A worked example: screening crystals that contain lead by minimum direct gap

The task is to pick, from 15 crystals that contain lead, a crystal whose minimum direct gap is 4.63 eV, give or take 0.20 eV. Each candidate is calculated in turn with HSE06, using VASP 6.6.1. The crystal structures used here were relaxed beforehand with a different method, r2SCAN.

To guide the search, we can use the mean atomic mass, which is known for all candidates. Here it is:

| candidate | mean atomic mass (u) |
|---|---|
| Cu2PbO2 (C2/c) | 73.3 |
| NbAlPb2O6 (Amm2) | 63.0 |
| Zn3Pb3Te5S (P3m1) | 124.0 |
| Pb5Te2SeS2 (I4mm) | 143.4 |
| HfTiPb2O6 (Amm2) | 73.7 |
| ZrGe5Pb4 (I-4) | 128.3 |
| SnPb5Se6 (P2/m) | 135.7 |
| TiPbN2 (P4/nmm) | 70.8 |
| BaHf2PbO6 (Pmm2) | 79.8 |
| TaPb2BiO6 (Amm2) | 90.0 |
| CaHfPb2O6 (P4mm) | 72.9 |
| Pb6Te3SeS2 (Pmmm) | 147.4 |
| Rb2PbSeSO6 (R-3m) | 53.2 |
| SrZr2PbO6 (P4/mmm) | 57.3 |
| Cd2PbS3 (P-3m1) | 88.0 |

Among crystals that contain lead, a higher mean atomic mass mostly goes together with a smaller minimum direct gap, as earlier results show. This gives us a useful hint for choosing the next candidate.

Our first choice is TiPbN2, and the calculation gives 1.21 eV. Too low, so next comes Rb2PbSeSO6 with a lower mean atomic mass of 53.2 u, giving 4.57 eV. This falls within the tolerance, so the search is complete after two runs, and this crystal is our answer.